# Screening crystals of space group P6mm for a target density

Which of 11 crystals of space group P6mm has a density of 1.8 g/cm³, within 0.2 g/cm³? Runs with PBE in VASP 6.6.1 test one candidate at a time.

Each candidate's mean atomic mass is already available:

```
candidate  mean atomic mass (u)
Ga3Sb                      82.7
Si4F                       26.3
CaH3                       10.8
LiH5                        2.0
Ga3InAsP                   71.6
La3MgTe2                  116.0
Zr2GeCl4                   56.7
YGe2S3                     55.1
Sc2GaN3                    33.6
GaSb5                     113.1
Sc2GeSe                    60.4
```

Earlier data on crystals of space group P6mm: mean atomic mass and density mostly rise together. So a higher mean atomic mass points to a higher density. This guides the selection.

First candidate: LiH5. Its density comes out at 0.5 g/cm³. The last result is too low, so the search moves to a higher mean atomic mass. Sc2GaN3 (33.6 u) gives 4.3 g/cm³. A linear estimate places the target near a mean atomic mass of 12.8 u. The next candidate is CaH3 (10.8 u), the closest of those remaining, with a result of 1.7 g/cm³. This crystal is the one sought. The search ends.